We ask what biaxial strain in the (001) plane brings the mean nearest-neighbour distance of NbC (rock salt) to 2.162 Å, allowing a deviation of 0.003 Å. The answer is sought through calculations with LDA in VASP. Runs are possible at no settings other than -2.4, -1.6, -0.8 and 0 %, so the question can be answered only to within the spacing of this set.

We begin at 0 %, where the calculation gives 2.215 Å. It is known that stretching a crystal usually moves its atoms apart. With the current value too high, this fixes the side on which the search must continue, and the run with -1.6 % returned 2.179 Å. Drawing a straight line through the last two points, one expects the target near -2.36 %. The run at -2.4 %, the nearest setting to this, yields 2.162 Å. This meets the target 2.162 Å within the tolerance, which concludes the search after three runs.